For LaInO3 (Pnma), the biaxial strain in the (001) plane is sought at which the density equals 7.00 g/cm³ to within 0.01 g/cm³. The runs use PET-MAD-S 1.6 in UPET. Calculations can be done at -1, 0, +1 and +2 % and at no other setting.

The first value, obtained at 0 %, is 7.14 g/cm³. It is known that stretching a crystal usually lowers its density. With the current value too high, the search continues at +2 %, which yields 7.00 g/cm³. With this value the target of 7.00 g/cm³ is met, and no further run is needed.